Calculations with G0W0@PBE in ABINIT were run to find the biaxial strain in the (110) plane that brings the minimum direct gap of ScAlN2 (P4/mmm) to 1.629 eV, within 0.010 eV. Structural relaxation preceded the calculations and was done with PBE. At present, runs can be set up at -2, -1, 0, +1 and +2 % only.

The search begins at 0 %, which gives 1.712 eV. This is above the target, and one run does not show which way to go, so a second run is made at -1 %. It gives 1.659 eV. A straight line through the last two runs reaches the target at about -1.6 %. The nearest available setting is -2 %, which gives 1.605 eV. Neither -2 % nor -1 % comes within the tolerance, although their results enclose 1.629 eV and no setting lies between them. Of the two, -2 % is closer, with 1.605 eV. Interpolating linearly gives about -1.6 % as the point where 1.629 eV would be reached.